## Search over biaxial strain in the (100) plane for a target volume per atom of HfSnO4 (Pmma)

The aim was to find the biaxial strain in the (100) plane at which the volume per atom of HfSnO4 (Pmma) reached 20.367 Å³, within 0.060 Å³. Each run was a PET-MAD-S 1.6 calculation in UPET. Only -4.5, -3, -1.5 and 0 % were available as settings for the runs.

A first run was made at -1.5 %, giving 19.945 Å³.

At this point the result was too low. It is known that stretching a crystal usually gives it more volume, so the search moved to 0 %. This gave 20.332 Å³.

The result matched the target of 20.367 Å³ within the tolerance, and no further runs were made.